# Finding a crystal with a set minimum direct gap among crystals of three elements

Target: a minimum direct gap of 5.77 eV, within 0.10 eV. Candidates: 9 crystals of three elements. Each is calculated in turn with revTPSS in VASP. Each crystal structure was first relaxed with r2SCAN. The present values were calculated afterwards. The mean atomic mass is available for all candidates. The table shows it.

\begin{tabular}{lrr}
\hline
candidate & structure & mean atomic mass (u) \\
\hline
Sr6SnO8 & Fm-3m & 51 \\
Al4GaSb5 & Imm2 & 79 \\
Na2Hf3Cl8 & R3m & 67 \\
KClO3 & P2\_1/m & 25 \\
Cd2HgTe3 & Imm2 & 135 \\
HfWO5 & I4mm & 63 \\
Mg2Cd3Te5 & R3m & 102 \\
Si3SnO8 & Immm & 28 \\
MgTi2O5 & Cmcm & 25 \\
\hline
\end{tabular}

Earlier results for crystals of three elements show a trend. Those with a higher mean atomic mass mostly have a smaller minimum direct gap. This guides the choice of candidates.

1. Mg2Cd3Te5 is calculated first. It gives 1.37 eV.
2. The result falls short. The search moves to a lower mean atomic mass. The candidate is KClO3, at 25 u. The result is 5.82 eV.

The tolerance is met. This crystal is the result of the search.